**Finding a crystal with the required longitudinal speed of sound among crystals that contain bismuth**

We seek, among 12 crystals that contain bismuth, one with a longitudinal speed of sound of 5.127 km/s (tolerance 0.070 km/s). Candidates are calculated one by one with PET-MAD-S 1.6 in UPET 0.3.1. The candidates and their mean nearest-neighbour distances, as found in earlier calculations, are given in the table.

| candidate | structure | mean nearest-neighbour distance (Å) |
|---|---|---|
| InCuPdBi | P3m1 | 2.67 |
| Ag3Bi2AsSe6 | P-3m1 | 2.85 |
| Al2Ga2BiSb3 | Pmm2 | 2.68 |
| Bi2Sb2Te3Se3 | Cm | 2.88 |
| Ba2TaBiO6 | Fm-3m | 2.23 |
| AlInBiP | R3m | 2.60 |
| InBBiAs | R3m | 2.29 |
| Rb3KBi8 | P-4m2 | 3.50 |
| SnBiSbTe4 | C2/m | 3.04 |
| Sr6BiSbN2 | Fm-3m | 2.81 |
| MgSn2Bi2 | R-3m | 3.07 |
| Ba2Ag2BiSb | P-6m2 | 3.11 |

We are guided by earlier results for crystals that contain bismuth: where the mean nearest-neighbour distance is larger, the longitudinal speed of sound is mostly lower.

1. The first candidate is SnBiSbTe4. Its longitudinal speed of sound comes out at 2.830 km/s.
2. The result is too low, so a crystal with a smaller mean nearest-neighbour distance comes next: Ba2TaBiO6, with a mean nearest-neighbour distance of 2.23 Å. It gives 5.170 km/s.

That is close enough to the target, so this crystal is the answer.